**A hunt through crystals that contain cadmium for a given Debye temperature**

We look among 10 crystals that contain cadmium for a Debye temperature of 364.40 K, within 9.00 K. The Debye temperature is computed for a single candidate at a time, using PET-OMat-S in UPET.

For each candidate, the mean nearest-neighbour distance comes from earlier calculations. They are listed here.

| candidate | structure | mean nearest-neighbour distance (Å) |
|---|---|---|
| Cd4HgTe5 | I-4 | 2.8711 |
| Zn2Cd2Te3Se | Pmm2 | 2.6515 |
| Cd8TeSe4S3 | R3m | 2.6312 |
| Cs2CdPbBr6 | P4/mmm | 3.0864 |
| Cd5HgTe5S | Cm | 2.7732 |
| CdSnAs2 | P-4m2 | 2.6741 |
| BeCdSi2P4 | I-4 | 2.2767 |
| CdSnN2 | P-4m2 | 2.1477 |
| ZnCd2Hg2Se5 | Imm2 | 2.6387 |
| CdFe6Si | R-3m | 2.4023 |

Among crystals that contain cadmium, a larger mean nearest-neighbour distance mostly goes with a lower Debye temperature, according to earlier results. The search uses this to pick the next candidate.

We start with Cd8TeSe4S3. The result is 185.10 K.

That falls short. Next is CdSnN2, whose mean nearest-neighbour distance is smaller at 2.1477 Å. The calculation yields 364.25 K.

CdSnN2 hits the mark at 364.25 K. It took two runs to get there.